At which strain along [001] under uniaxial stress does the band gap of HfPtS4 (P2/m) reach 0.627 eV, within 0.010 eV? Calculations with PBE+D3(BJ) in VASP answer this. No setting other than -4.5, -3, -1.5 and 0 % can be run.

Starting at 0 %, we obtain 0.677 eV.

With the first run at an extreme setting and its value too high, the search can only continue to one side. -3 % gives 0.560 eV.

A straight line through the last two runs reaches the target near -1.3 %. The nearest available setting, -1.5 %, gives 0.629 eV.

That matches 0.627 eV within tolerance, so the search stops here, after three runs.